Finding the biaxial strain in the (0001) plane that gives MgGaInO4 (R3m) a chosen band gap

We look for the biaxial strain in the (0001) plane that brings the band gap of MgGaInO4 (R3m) to 1.853 eV within 0.008 eV, using optB88-vdW in CP2K 2026.2. Only -1.6, -0.8, 0, +0.8 and +1.6 % are available as settings for the runs.

A first run at 0 % returns 1.831 eV. The value is too low. A single run cannot show the direction, so a second run at −0.8 % follows and gives 1.871 eV. Neither −0.8 % nor 0 % gives a result within the tolerance, although the target 1.853 eV lies between them and no setting exists in between. The best available choice is −0.8 %, with 1.871 eV. A linear estimate puts the target near −0.44 %.